The target was a mean nearest-neighbour distance of 1.9397 Å for Si4SnC5 (I-4m2), with a tolerance of 0.0010 Å, and the setting to find was the biaxial strain in the (001) plane. All runs used PBE in VASP. Only the settings -1.5, -0.75, 0, +0.75 and +1.5 % were available for runs, so I could not check anything in between.

I started at 0 %, which gave 1.9338 Å.
With the result too low, I used the fact that stretching a crystal usually moves its atoms apart to pick the side of the next step. +0.75 % gave 1.9403 Å.
That matched the target of 1.9397 Å within the tolerance, so I stopped.
Interpolating between the runs, exactly 1.9397 Å would have been reached at about +0.681 %.